**Determination of the biaxial strain in the (100) plane that gives SiS2 (Ibam) a prescribed minimum direct gap**

The question considered here is at which biaxial strain in the (100) plane the minimum direct gap of SiS2 (Ibam) reaches 2.795 eV, to within 0.010 eV. It is answered by calculations with LDA in CP2K 2026.2. It should be understood that results can be obtained solely at -2.4, -1.2, 0, +1.2 and +2.4 %.

The first run, at −2.4 %, gives 2.558 eV. The next run uses −1.2 % and gives 2.623 eV. It was chosen because the first run, at a setting at one end of the range, had given a value that was too low, which left only settings on one side. Drawing a straight line through the two most recent results, one expects the target at roughly +2.0 %. At +2.4 %, the nearest setting to this, the value is 2.797 eV. The result is thus close enough to the target, and the search is complete after three runs.